## On the biaxial strain in the (0001) plane required for a given minimum direct gap of Cd4Te3Se (P3m1)

For Cd4Te3Se (P3m1), the biaxial strain in the (0001) plane is sought at which the minimum direct gap comes to 0.94 eV, within 0.01 eV. Each run is a calculation with GLLB-SC in GPAW. The geometries were not optimised in this step, having previously been relaxed with PBE. The set of settings at which calculations were possible is limited to -2, -1, 0, +1 and +2 %.

Calculated at 0 %, the value is 0.90 eV. As the value is too low and the direction of change is not yet known, a further calculation is performed at −1 %. It gives 0.86 eV. On a linear estimate from the last two points, the target should be reached at roughly +1.0 %. At +1 %, the nearest setting available, the calculation gives 0.92 eV. A straight line through the preceding two runs meets the target at approximately +1.7 %. Since +2 % is the nearest setting available, the calculation is made there, giving 0.95 eV. This lies within the tolerance around the target of 0.94 eV, and the search ends after four runs.

A summary of all runs, in the sequence in which they were made, is provided below.

```
strain (%)  minimum direct gap (eV)
0                              0.90
−1                             0.86
1                              0.92
2                              0.95
```